The question here is which of 11 tin-doped crystals that contain nitrogen has a maximum gap near the Fermi level of 0.92 eV, within 0.06 eV. The maximum gap near the Fermi level is calculated one candidate at a time with PBEsol in Quantum ESPRESSO. The following table shows the change in volume per atom of the candidates, which is known from earlier calculations.

| candidate | crystal structure | defect | change in volume (%) |
|---|---|---|---|
| ScN | P6_3/mmc | Sn-doped, cell of 32 atoms | 0.300 |
| AlGa2N3 | I-4m2 | Sn-doped, cell of 30 atoms | 3.577 |
| AlGaIn2N4 | I-4 | Sn-doped, cell of 32 atoms | 0.757 |
| ScAlGa2N4 | P-42m | Sn-doped, cell of 32 atoms | 3.225 |
| GaAl3N4 | Pm-3m | Sn-doped, cell of 32 atoms | 4.074 |
| Sc4InN5 | I4/m | Sn-doped, cell of 40 atoms | −0.321 |
| GaAlN2 | P3m1 | Sn-doped, cell of 32 atoms | 2.946 |
| AlGa3In2N6 | Cm | Sn-doped, cell of 24 atoms | 0.996 |
| Sc2GaInN4 | P3m1 | Sn-doped, cell of 32 atoms | 2.201 |
| YScAl2N4 | P2/m | Sn-doped, cell of 32 atoms | 0.203 |
| Ga2InN3 | P3m1 | Sn-doped, cell of 36 atoms | 0.146 |

For tin-doped crystals that contain nitrogen, previous calculations suggest that a larger change in volume per atom usually goes together with a larger maximum gap near the Fermi level. The search made use of this trend.

Starting with Sn-doped ScAlGa2N4, the maximum gap near the Fermi level comes out as 2.12 eV.

This is too high, so the next candidate has a smaller change in volume per atom: Sn-doped Ga2InN3, with 0.146 %. It gives 0.48 eV.

The last two results give a straight line. The target lies at a change in volume per atom of about 0.972 %. Of the candidates left, Sn-doped AlGa3In2N6 is closest (0.996 %). It gives 0.89 eV.

This matches the target of 0.92 eV within the tolerance, so the search among the crystals ends here.